**The minimum direct gap of MoS2 (P6_3/mmc) as a function of the biaxial strain in the (0001) plane**

Which biaxial strain in the (0001) plane brings the minimum direct gap of MoS2 (P6_3/mmc) to 2.43 eV, within 0.02 eV, was established by successive non-SCC DFTB+LJ calculations with DFTB+. The atomic positions and cell shapes had been optimized beforehand with PBE+D3(BJ). Only the settings -2.4, -1.6, -0.8 and 0 % can be examined, as the runs are restricted to these values.

The first calculation, at 0 %, gives 2.18 eV. With the first run placed at one end of the range of settings and its result too low, the remaining candidates all lay on one side, and the following run, at -1.6 %, gave 2.44 eV. That result falls within the tolerance, which brought the search to an end. Exactly 2.43 eV would correspond, by interpolation between the runs, to roughly -1.538 %.